This section records a search for the share of Al replaced by Ga that brings the band gap of Al2AsP (R3m) to 1.37 eV, with a tolerance of 0.02 eV. All runs use PBE in VASP. Calculations are available only at the following settings: 0, 25, 50, 75 and 100 %.

The search begins at 100 %, which gives 0.72 eV. The search proceeds to 75 % and obtains 0.86 eV. This follows from the first run, made at the edge of the range, having returned too low a value, which left only one side to explore. The last step went the right way but not far enough, so the next run is at 25 %. It gives 1.36 eV. This value is acceptable, being within the tolerance, and the search concludes with three runs in all.

Below, the runs set out above are listed in full, in the order in which they were made.

```
share replaced (%)	band gap (eV)
100	0.72
75	0.86
25	1.36
```